The minimum direct gap of HfTiO4 (I-4m2) as a function of biaxial strain in the (001) plane: locating a target value

Our question concerns HfTiO4 (I-4m2): which biaxial strain in the (001) plane yields a minimum direct gap of 2.56 eV within 0.01 eV? We proceed by running PBEsol calculations in Quantum ESPRESSO. Calculations are available only at -2.4, -1.6, -0.8 and 0 %, so the answer has to be one of these settings.

A first calculation at -2.4 % yields 2.70 eV. Too high at the outermost setting: the remaining candidates all lie on one side. Moving to -1.6 %, we obtain 2.64 eV. Drawing a straight line through the last two results, we expect the target near -0.53 %. We therefore run at -0.8 %, the closest available setting, and obtain 2.58 eV. We are closer but not there yet. Going further, to 0 %, yields 2.53 eV. The results for the adjacent settings -0.8 % and 0 % straddle 2.56 eV, and neither is close enough. Of the two, -0.8 % is nearer, giving 2.58 eV. Drawing a straight line between the two results, one would expect to reach the target at about -0.48 %.